# Finding the strain along [0001] under uniaxial stress that gives InAu2SnSb2 (R3m) the mean nearest-neighbour distance we want

This example shows how to search for the strain along [0001] under uniaxial stress that brings the mean nearest-neighbour distance of InAu2SnSb2 (R3m) to 2.866 Å, within 0.002 Å. Each run is a PBE calculation in VASP 6.6.1. We are limited to a fixed set of settings here, namely -1.5, -0.75, 0, +0.75 and +1.5 %, so no other values can be chosen.

At +1.5 %, the first run comes out at 2.905 Å.

So far the value is too high. Since stretching a crystal usually moves its atoms apart, the next setting to try is +0.75 %, which gives 2.897 Å.

If we draw a straight line through the last two results, it meets the target at roughly −2.16 %. We therefore run at −1.5 %, the closest available setting, and get 2.866 Å.

This lies within the tolerance, so the search is finished after three runs.